# Tuning the density of Li3Fe3PdO8 (R-3m) by adjusting the biaxial strain in the (0001) plane

We want to find the biaxial strain in the (0001) plane at which Li3Fe3PdO8 (R-3m) has a density of 4.682 g/cm³, allowing a tolerance of 0.010 g/cm³. The calculations use PBEsol in Quantum ESPRESSO. The available settings for this search are -1.6, -0.8, 0, +0.8 and +1.6 %, so the answer has to be taken from these alone.

A first calculation at 0 % gives a value of 4.779 g/cm³. Because stretching a crystal usually lowers its density, a result that is too high tells us which side of the range to try next. We therefore choose +1.6 % and obtain 4.683 g/cm³. This is within the tolerance of the target, so the search ends here.